### How we set the lattice parameter a of HfN (rock salt) by changing the share of Hf replaced by Nb

What we set out to find was the share of Hf replaced by Nb that brought the lattice parameter a of HfN (rock salt) to 4.5385 Å within 0.0040 Å, using SevenNet-l3i5 calculations in SevenNet. Only the settings 0, 25, 50, 75 and 100 % are admissible for the calculations.

Our first try was at 25 %, which came out at 4.5128 Å. The value was below the target, but a single point did not show the direction, so we tried 50 % next and got 4.4923 Å.

That was the wrong way. The next run was at 0 %, on the opposite side, and came out at 4.5371 Å. So we had hit the target within the tolerance and stopped.